**Exercise: choosing from crystals of space group Cm that contain arsenic by bulk modulus**

We searched among 12 crystals of space group Cm that contain arsenic for one with a bulk modulus of 48 GPa, within 4 GPa, calculating the bulk modulus of one candidate at a time with MACE-MPA-0 in MACE 0.3.16.

Each candidate's mean nearest-neighbour distance had been calculated earlier. The values were as follows.

| candidate | mean nearest-neighbour distance (Å) |
|---|---|
| Ga2In4AsP5 | 2.4672 |
| AlGa2In2SbAs4 | 2.5392 |
| Al8In2Sb2As3P5 | 2.4416 |
| Al3Sb3As4P2 | 2.5050 |
| TaNb3As2P2 | 2.5466 |
| AlIn6As7 | 2.6191 |
| Y2TaAsO8 | 1.9560 |
| Al2InSb2As | 2.5880 |
| Al8As7P | 2.4509 |
| Ga7InAs3P5 | 2.4111 |
| AlGa2In2Sb3As2 | 2.5894 |
| Al3InSbAs3 | 2.5237 |

For crystals of space group Cm that contain arsenic, earlier results indicated that a larger mean nearest-neighbour distance mostly went with a lower bulk modulus. We used this to choose among the candidates.

For the first candidate, Al3InSbAs3, the calculation gave 63 GPa.

The last value exceeded the target, so Al2InSb2As, with its larger mean nearest-neighbour distance of 2.5880 Å, was calculated next, giving 50 GPa.

With the value inside the tolerance around the target of 48 GPa, this crystal was the answer, found after two runs.